The aim of this part of the work was to locate the strain along [001] under uniaxial stress for which the volume per atom of Sr2MgWO6 (I4/m) equals 12.93 Å³ within a tolerance of 0.01 Å³. The calculations were carried out with PET-OMat-S in UPET 0.3.1. Since runs are possible only at -0.8, 0, +0.8 and +1.6 %, the answer is restricted to these values.

The first calculation, at +1.6 %, gives 12.97 Å³. It is known that stretching a crystal usually gives it more volume. As the current result was too high, this pointed to 0 % as the next setting, and the run there gave 12.89 Å³. Drawing a straight line through the last two points suggests that the target is reached at roughly +0.80 %. At the nearest available setting, +0.8 %, the calculation yields 12.93 Å³. This is close enough to the target of 12.93 Å³ to fall within the tolerance, which ended the search.

The table below lists all of the runs described above in the order in which they were performed.

```
strain (%),volume per atom (Å³)
1.6,12.97
0,12.89
0.8,12.93
```